**A search over the share of Ga replaced by In for a given volume per atom of GaAlP2 (P3m1)**

Using MACE-MPA-0 in MACE 0.3.16, we searched for the share of Ga replaced by In at which the volume per atom of GaAlP2 (P3m1) equalled 20.9 Å³ within 0.1 Å³. Calculations were limited to the settings 0, 33.3, 66.7 and 100 %.

The search started with a run at 66.7 %, which gave 22.6 Å³. As the first value was too high and its trend unknown, a second run was made at 100 %, which gave 23.6 Å³. From the last two runs, a linear estimate put the target at about 10 %. The nearest setting we could use was 0 %. It gave 20.9 Å³. With the result inside the tolerance around the target of 20.9 Å³, the search finished after three runs.